The question is which of 9 crystals that contain lutetium has a band gap of 3.2 eV, within 0.1 eV. The band gap is calculated with PBEsol in SIESTA, one candidate at a time.

Here are the volumes per atom of the candidates, taken from calculations done before:

```
candidate	structure	volume per atom (Å³)
LuGa2InO6	P-3m1	11.9
Lu2ScGaSe6	P-6m2	26.1
Lu3GaO6	Cm	13.2
LuYAl2O6	I-42m	10.0
LaLuAl2O6	Fm-3m	10.3
LaLuTaNbO8	P2	12.7
La2LuYO6	Pm	14.4
Lu2ScGaS6	P-6m2	22.4
Lu2Ge2O5	P-3m1	14.9
```

Looking at earlier results for crystals that contain lutetium, the ones with a larger volume per atom mostly show a smaller band gap, so the volume per atom serves as a guide in the choice.

I started with Lu2ScGaSe6, which gives 0.0 eV. We are below the target, so I chose Lu2Ge2O5, which has a smaller volume per atom (14.9 Å³). The calculation gives 0.6 eV. To bring the value up, the next candidate needs a smaller volume per atom. That is LuYAl2O6, with 10.0 Å³, which gives 3.7 eV. Fitting a straight line to the last two results gives a volume per atom of about 10.8 Å³. The remaining candidate closest to that is LaLuAl2O6 (10.3 Å³), and it comes out at 3.2 eV. So this crystal is the one, found after four runs.